The biaxial strain in the (111) plane required for a target minimum direct gap of MgO (rock salt)

Which biaxial strain in the (111) plane gives MgO (rock salt) a minimum direct gap of 4.63 eV, within 0.04 eV? Runs with PBE in VASP settle the question. Calculations are available only at the following settings: -2.4, -1.2, 0, +1.2 and +2.4 %.

Starting at +1.2 %, the value comes out as 4.23 eV. The value is too low. With only one run the direction is unknown, so a second run follows at -1.2 %, giving 4.64 eV.

That meets the target: at -1.2 % the value is 4.64 eV, after two runs. Interpolation between the runs places exactly 4.63 eV at about -1.14 %.